**Tuning the share of S replaced by Se to reach a chosen lattice parameter c for Bi2S3 (R-3m)**

We wanted to find the share of S replaced by Se at which the lattice parameter c of Bi2S3 (R-3m) came to 9.68 Å, within 0.02 Å, and answered this with PBE+D3(BJ) calculations in VASP. Only 0, 33.3, 66.7, 83.3 and 100 % were open to calculation, so the answer had to be chosen from among these values.

We began at 33.3 % and obtained 9.57 Å. As the first value was too low and its trend unknown, a second run was made at 0 %, which gave 9.42 Å. From the last two runs, a linear estimate put the target at about 58 %. The nearest setting we could use was 66.7 %. It gave 9.68 Å. The result was close enough to 9.68 Å, within the tolerance, and the search stopped here.